Using PBE in GPAW, we went through 12 films with (100) faces one candidate at a time, looking for one with an electron affinity of 4.527 eV, within 0.090 eV. Earlier calculations give the band gap for every candidate, as summarised in the following table.

| candidate | crystal structure | film | band gap (eV) |
|---|---|---|---|
| Bi2SeO2(100) | I4/mmm | 3.9 Å | 1.489 |
| Ga2AsP(100) | – | 8 Å, As at the surface | 1.636 |
| SrAgSeF(100) | P4/nmm | 4.2 Å | 1.049 |
| K4NaCl5(100) | C2/m | 19.1 Å | 3.704 |
| As2Te3(100) | C2/m | 7.0 Å | 0.571 |
| NbCuO3(100) | C2/m | 7.6 Å | 1.436 |
| In2SbAs(100) | Pmn2_1 | 4.5 Å | 1.225 |
| Na5I2Cl3(100) | C2/m | 6.1 Å | 3.152 |
| Hg5Te3Se2(100) | Imm2 | 9.2 Å | 0.687 |
| BaSrZrHfO6(100) | I-4 | 8.8 Å | 3.537 |
| GaCuS2(100) | Pmn2_1 | 3.8 Å | 1.125 |
| Si3GeC2(100) | C2 | 10.2 Å | 0.214 |

Earlier results for films with (100) faces show that those with a larger band gap mostly have a smaller electron affinity, and we use this to guide the choice among them.

For NbCuO3(100), the first candidate, we obtain 4.281 eV. The value lies below the target, so we move to GaCuS2(100), whose smaller band gap of 1.125 eV should help. It gives 4.063 eV. Contrary to the rule of thumb, GaCuS2(100) takes us further from the target. The band gap evidently does not decide everything, and the search goes on. Since the value is too low, the next candidate should have a smaller band gap. We chose As2Te3(100), with 0.571 eV, and found 4.247 eV. To bring the result up, we pick a crystal with a smaller band gap, namely Si3GeC2(100) (0.214 eV), and obtain 4.598 eV. This is within the tolerance of the target value, so this crystal is the one we were looking for, found after four runs.